Among 9 films that contain niobium, one with a work function of 4.5 eV, within 0.1 eV, is sought. The work function is calculated for one candidate at a time at the PBE level with Quantum ESPRESSO 7.5. The mean nearest-neighbour distance of each candidate, as known from earlier calculations, is listed in the following table.

| candidate | crystal structure | film | mean nearest-neighbour distance (Å) |
|---|---|---|---|
| TiNbN2(11-20) | P-6m2 | 7.4 Å | 2.0546 |
| TaNbV3(110) | – | 8 Å, Nb at the surface | 2.5265 |
| TaNbC(11-20) | P3m1 | 6.3 Å | 2.1159 |
| TaNbCN(010) | Cm | 6.0 Å | 2.1087 |
| TaNb(110) | – | 9 Å, Ta at the surface | 2.7819 |
| Nb2AsP(010) | Imm2 | 5.2 Å | 2.5190 |
| TaNbRu2(110) | P4/mmm | 6.5 Å | 2.6647 |
| TiNbMo2(001) | – | 10 Å, Nb at the surface | 2.6201 |
| Nb2C(10-10) | CdI2 type | 5.4 Å | 2.1295 |

For films that contain niobium, it is known from earlier results that the work function is mostly larger where the mean nearest-neighbour distance is larger. This relation is applied when candidates are chosen.

For TiNbN2(11-20), chosen as the starting candidate, the work function is found to be 3.9 eV. The value falls short of the target, so a candidate with a larger mean nearest-neighbour distance is chosen. For TaNbV3(110) (2.5265 Å), 4.0 eV is obtained. The result lies below the target, and the next candidate is therefore TaNb(110), whose mean nearest-neighbour distance is larger at 2.7819 Å. A value of 4.7 eV is obtained. A linear estimate from the last two results puts the target near a mean nearest-neighbour distance of 2.7089 Å. The nearest remaining candidate, TaNbRu2(110), with 2.6647 Å, yields 4.5 eV. This result is within the tolerance, so this crystal was identified as the one sought.